At which biaxial strain in the (0001) plane does the band gap of RbScO2 (P6_3/mmc) come to 3.342 eV, within 0.007 eV? Calculations with PBE in the unnamed plane-wave code answer the question. The data set contains runs at -4.5, -3, -1.5 and 0 % only.

At 0 %, the first calculation yields 3.486 eV. A value that is too high at the outermost setting leaves only one direction open. The search therefore tries -3 % next and obtains 3.413 eV. The result approaches the target but stops short, so we push on to -4.5 % and get 3.347 eV. With this result inside the tolerance, the search is complete.